Setting the volume per atom of NiSi2 (fluorite) through the pressure

We want to know at which pressure the volume per atom of NiSi2 (fluorite) comes to 12.64 Å³, give or take 0.06 Å³. The calculations were done with PBEsol in Quantum ESPRESSO. I should say that runs are possible at 0, 4, 8 and 12 GPa and at nothing in between.

The first setting tried was 0 GPa, and it gave 13.04 Å³. The value so far is too high. Since pressure lowers the volume per atom, the next setting belongs on the side that corrects this, so I tried 8 GPa, which gives 12.48 Å³. A straight line through the last two runs reaches the target at about 5.7 GPa. The nearest setting available is 4 GPa, which gave 12.76 Å³. The closest result comes from 4 GPa, at 12.76 Å³, and it still lies outside the tolerance. The target of 12.64 Å³ sits between the results for 4 GPa and 8 GPa, two neighbouring settings, and a straight line between those results would reach it at about 5.7 GPa.

I have collected all of these runs in the table below, kept in the order in which they were made.

| pressure (GPa) | volume per atom (Å³) |
|---|---|
| 0 | 13.04 |
| 8 | 12.48 |
| 4 | 12.76 |